Transverse speed of sound of NbC (rock salt) as a function of pressure

This search seeks the pressure at which the transverse speed of sound of NbC (rock salt) equals 5.255 km/s within 0.004 km/s, computed with PBEsol in VASP 6.6.1. The accessible settings are restricted to 0, 2.5, 5 and 7.5 GPa.

A first calculation at 7.5 GPa yields 5.281 km/s.
An end setting was tried first, and its result exceeded the target. Settings on one side are left, so 5 GPa is run next, yielding 5.253 km/s.
The result lies within tolerance, so the search stops after two runs.